Mean nearest-neighbour distance of crystals that contain oxygen and selection of a candidate

The aim is to identify which of 11 crystals that contain oxygen has a mean nearest-neighbour distance of 1.812 Å, within 0.010 Å. The mean nearest-neighbour distance is calculated for one candidate at a time with PBEsol in VASP.

The candidates and their previously known mean atomic masses are as follows.

| candidate | structure | mean atomic mass (u) |
|---|---|---|
| CaZrO3 | I4/mcm | 36 |
| Zr3SnO8 | C2/m | 43 |
| Pd4Se3O | I-42m | 85 |
| Zr2Al2O7 | C2/m | 32 |
| MgZn4HgO6 | Cm | 49 |
| ScPb2BiO6 | P4/mmm | 76 |
| TiCrCO | Cm | 32 |
| Sn2Sb2O7 | Fd-3m | 54 |
| NaSrHfNbO6 | F-43m | 48 |
| HfSiSn2O8 | Immm | 48 |
| ZrHfO | P2/m | 95 |

Among crystals that contain oxygen, a higher mean atomic mass has mostly been found together with a larger mean nearest-neighbour distance in earlier results, and the search is guided accordingly. CaZrO3 was calculated first and yielded 2.150 Å. To bring the value down, the search moved to a lower mean atomic mass: Zr2Al2O7, with 32 u, gave 1.816 Å. The result lies within the tolerance, and the crystal is taken as the one that was looked for.